Finding the pressure at which AlGa3P4 (Amm2) reaches a wanted minimum direct gap

This search targets a minimum direct gap of 1.431 eV (within 0.006 eV) for AlGa3P4 (Amm2), varying the pressure. All runs use PBEsol in VASP 6.6.1. Runs can be performed at 0, 1.5, 3, 4.5 and 6 GPa, but not at any intermediate setting.

Starting at 0 GPa, we obtain 1.493 eV. The first run used an end setting of the range and gave a value that is too high, so only settings on one side remain. We therefore continue with 3 GPa, which gives 1.429 eV.

That result meets the target of 1.431 eV within the tolerance, and we stop after two runs. To hit 1.431 eV exactly, interpolation suggests a setting of about 2.91 GPa.